# Biaxial strain in the (001) plane required for a target in-plane stress in Si2GeC (Cm)

Calculations with r2SCAN in VASP are used to find the biaxial strain in the (001) plane at which Si2GeC (Cm) has an in-plane stress of 3.420 GPa, within 0.400 GPa. Runs are restricted to -1.5, -0.75, +0.75 and +1.5 %.

At +0.75 %, a value of 1.870 GPa is obtained in the first run.

The value obtained so far is too low. Since more stretching needs more tensile stress, +1.5 % was run next, and 3.655 GPa was obtained.

The tolerance is met, and the search is concluded after two runs.